# The pressure at which BiO2 (P4_2/mnm) reaches a target volume per atom

At which pressure does the volume per atom of BiO2 (P4_2/mnm) reach 14.77 Å³, within 0.04 Å³? This is answered by calculations with LDA in CP2K 2026.2. We can perform runs at 0, 2, 4 and 8 GPa, but at no other settings.

A first calculation at 8 GPa returns 14.39 Å³. The value so far is too low. Since pressure lowers the volume per atom, the next run moves to 2 GPa, which gives 14.97 Å³. A linear estimate from the last two points puts the target near 4.1 GPa, so the run is made at 4 GPa, the closest setting available, and gives 14.76 Å³. This value satisfies the tolerance, so the protocol stops at this point.